This search looks for the pressure that brings the lattice parameter a of Au (fcc) to 4.09 Å within 0.01 Å, using Quantum ESPRESSO with PBE. You can choose from 0, 2, 4 and 8 GPa. Other settings cannot be run.

The first run, at 2 GPa, gives 4.13 Å. The current result is too high. It is known that pressure usually shortens the lattice parameters, so the search continues with 4 GPa. This gives 4.12 Å. The last two results, joined by a straight line, point to about 10.0 GPa. Running at the nearest available setting, 8 GPa, gives 4.09 Å. This meets the target within the tolerance. The search took three runs in total.